This page tracks a search through 12 films that contain oxygen for an ionisation energy of 4.861 eV within 0.100 eV, with each candidate calculated separately in VASP at the LDA level. We start from the mean nearest-neighbour distance of each candidate, which earlier calculations provide, as shown in the following table.

| candidate | crystal structure | film | mean nearest-neighbour distance (Å) |
|---|---|---|---|
| Li2NbBiO6(11-20) | R-3 | 5.1 Å | 1.921 |
| Li2ZrMoO6(11-20) | R-3 | 7.6 Å | 1.862 |
| TiSnO4(100) | I-4m2 | 3.8 Å | 1.888 |
| Mg3Zn2O5(100) | C2/m | 4.3 Å | 1.871 |
| LiGaO2(11-20) | R-3m | 7.2 Å | 1.911 |
| MgTi2O5(001) | Cmcm | 9.9 Å | 1.830 |
| Mg4ZnO5(001) | Immm | 7.4 Å | 2.013 |
| CO2(100) | P4_12_12 | 6.0 Å | 1.288 |
| SiO2(001) | P4_32_12 | 15.5 Å | 1.598 |
| Bi2SeO2(101) | I4/mmm | 7.3 Å | 2.304 |
| YClO(101) | P4/nmm | 9.9 Å | 2.367 |
| GeO2(0001) | P3_221 | 9.4 Å | 1.736 |

To pick candidates, we rely on what earlier results for films that contain oxygen show: those with a larger mean nearest-neighbour distance mostly have a lower ionisation energy.

For MgTi2O5(001), the first candidate, the calculation yields 6.364 eV.

The target lies below this value. The next crystal should have a larger mean nearest-neighbour distance, and Mg4ZnO5(001), at 2.013 Å, is chosen. Its result is 4.833 eV.

This is the crystal we were looking for, so the search ends here, after two runs.